## Screening of crystals that contain phosphorus for elastic constant C12

Calculations with SevenNet-0 in SevenNet are used to search 12 crystals that contain phosphorus for an elastic constant C12 of 110.36 GPa, within 7.00 GPa. One candidate is calculated at a time. Earlier calculations provide the volume per atom for each candidate. These values are given in the following table.

```
candidate    structure  volume per atom (Å³)
In6AsP5          P-4m2                  26.9
GaMo4P2C         P-3m1                  14.2
Tl2PBr          P4/mmm                  25.2
Co4SnP           P-6m2                  12.2
BaCo2AsP          I4mm                  19.1
Li2NbPO6            R3                  10.0
Al4GaP5            I-4                  20.9
Fe4AsP            P4mm                  12.0
ZrNiP2          P4/nmm                  14.7
Al2AsP           P-4m2                  22.1
Al2Ga4Sb3P3      P-4m2                  24.8
Sr2InPO6         Fm-3m                  11.9
```

Earlier results for crystals that contain phosphorus show that those with a larger volume per atom mostly have a lower elastic constant C12. This guides the choice of the next candidate.

The search begins with Al4GaP5. Its elastic constant C12 is calculated as 61.99 GPa. To raise the result, the next crystal has a smaller volume per atom: BaCo2AsP, at 19.1 Å³. Its calculation gives 50.58 GPa. Contrary to the rule of thumb, the result for BaCo2AsP is further from the target than before. This shows that the volume per atom is not all that matters, and the search goes on. Since the result falls short of the target, the next candidate should have a smaller volume per atom. This is ZrNiP2 (14.7 Å³), which gives 114.56 GPa. This is the crystal that was sought, and the search ends.